## Density of AlGa3P2N2 (P3m1) as a function of biaxial strain in the (0001) plane

We search for the biaxial strain in the (0001) plane that brings the density of AlGa3P2N2 (P3m1) to 4.27 g/cm³ ± 0.01 g/cm³, using PBEsol in the unnamed code. No settings other than 0, +0.8, +1.6 and +2.4 % can be run.

At 0 %, the first calculation yields 4.37 g/cm³.

The search moves to +1.6 %, because the value is too high and stretching a crystal usually lowers its density. The result there is 4.27 g/cm³.

That matches the target of 4.27 g/cm³ within the tolerance, and the search stops here.